Using VASP at the PBE level, we search for the biaxial strain in the (001) plane at which the in-plane stress of InAg2 (Cm) equals −2.609 GPa within 0.200 GPa. In the present work, only the settings -2.4, -1.2, +1.2 and +2.4 % were accessible to calculation.

At +1.2 %, the first result is 1.145 GPa.

The value obtained so far is too high. Since more stretching needs more tensile stress, the next run used −2.4 %, which gave −2.476 GPa. This falls within the tolerance, and the search is accordingly concluded.